Which biaxial strain in the (001) plane brings the strain normal to the plane of Na3ClO (Pm-3m) to a set value?

At which biaxial strain in the (001) plane does the strain normal to the plane of Na3ClO (Pm-3m) reach 0.82 %, within 0.07 %? You answer this with r2SCAN calculations in the unnamed plane-wave code. You can run the calculation only at -2, -1, +1 and +2 %.

You start at +1 % and obtain −0.35 %. So far the result is too low. We know that a crystal that is stretched in a plane usually gets thinner across it. This tells us which side to search, and the next run uses −2 %, which gives 0.78 %. That meets the target within the tolerance. The search ends here, after two runs.